# Finding the share of Al replaced by Ga that sets the mean nearest-neighbour distance of Al3InO6 (R3)

For Al3InO6 (R3) we seek the share of Al replaced by Ga that brings its mean nearest-neighbour distance to 1.9413 Å, allowing a tolerance of 0.0040 Å. The calculations are run with r2SCAN in the unnamed plane-wave code. We are restricted to the settings 0, 33.3, 66.7 and 100 %, since runs are possible at these and at no others.

A first calculation at 0 % yields 1.8921 Å.
With the first run made at a limit of the range and its value too low, settings on only one side are left for consideration. 33.3 % is selected next. The result is 1.9167 Å.
From a linear estimate, about 67 % should hit the target. The closest available setting is 66.7 %, and its result is 1.9314 Å.
A linear estimate from the last two runs puts the target at roughly 89 %. The nearest setting we can use is 100 %, and there the result is 1.9495 Å.
Between 66.7 % and 100 % there are no further settings, and although their results straddle 1.9413 Å, neither is close enough. We report 100 % as the closest, at 1.9495 Å. Drawing a straight line between the two results, the target would be met at about 85 %.

Below, the runs just described are set out in the order in which they were carried out.

```
share replaced (%)  mean nearest-neighbour distance (Å)
0                                                1.8921
33.3                                             1.9167
66.7                                             1.9314
100                                              1.9495
```